The biaxial strain in the (001) plane at which the band gap of VCoSi (half-Heusler) reaches 0.69 eV, within 0.01 eV, is sought here by calculations with G0W0@PBE in VASP. The crystal structures had previously been relaxed with r2SCAN. The settings considered here are restricted to 0, +1, +2 and +3 %.

A first calculation at 0 % gives 0.80 eV. Since the result at the outermost setting already exceeded the target, only settings on one side were left. The calculation was then repeated with +2 %, which gave 0.73 eV. From a straight line through the two most recent results, the target is expected at about +3.1 %. The run is made at +3 %, the nearest available setting, and gives 0.69 eV. This meets the target: at +3 %, a value of 0.69 eV is obtained, after three runs in total.